The task is to find the strain along [0001] under uniaxial stress at which Ge5Sn3 (P3m1) has a volume per atom of 28.31 Å³, within 0.03 Å³. The runs use PET-OMat-S in UPET. The set of possible settings is fixed. It consists of -3.6, -2.4, -1.2 and 0 %.

At 0 %, the first run gives 28.53 Å³. Because stretching a crystal usually gives it more volume and the current value is too high, the next setting to try is -1.2 %. This yields 28.30 Å³. The result is close enough to the target 28.31 Å³. No further run is needed.